## Searching among crystals that contain hydrogen for a target density

We search 10 crystals that contain hydrogen for one with a density of 4.50 g/cm³ to within 0.20 g/cm³. Candidates are calculated one after another using PBEsol in the unnamed code. Each candidate's mean atomic mass is available beforehand and is shown below.

```
candidate,mean atomic mass (u)
CaGaGeH (P3m1),45.86
La2HSeSF (P3m1),68.14
NiH (P4_2/mmc),29.85
TiH (P4_2/mmc),24.44
RbH (rock salt),43.24
Li2H6SeSO10 (P1),14.55
ScZn2Te3H (P-6m2),79.93
GaHO2 (Pmn2_1),25.68
Na2H3 (R-3c),9.80
Li2AgHF2 (P-3m1),26.79
```

Earlier results for crystals that contain hydrogen show that those with a higher mean atomic mass mostly have a higher density. This tendency guides the choice among the candidates.

A first calculation for RbH yields 2.76 g/cm³. This is too low, so a crystal with a higher mean atomic mass comes next: La2HSeSF, whose mean atomic mass is 68.14 u. It gives 5.97 g/cm³. Since the result is too high, the next candidate should have a lower mean atomic mass. We choose CaGaGeH, with 45.86 u, and obtain 4.49 g/cm³. This value agrees with the target of 4.50 g/cm³ within the tolerance, so this crystal is the one looked for.